Mean nearest-neighbour distance of LiAgSe3C (Cc) as a function of pressure

Calculations with PBEsol in GPAW are used to find a suitable pressure for LiAgSe3C (Cc). The target is a mean nearest-neighbour distance of 2.082 Å. The tolerance is 0.002 Å. Runs are possible only at the following settings: 0, 1.5, 3 and 6 GPa.

At 0 GPa, the first run gives 2.101 Å. The current value is too high. It is known that pressure usually brings the atoms closer together. The search therefore moves to 3 GPa, which gives 2.083 Å. The result is close enough to the target. The search finishes after two runs.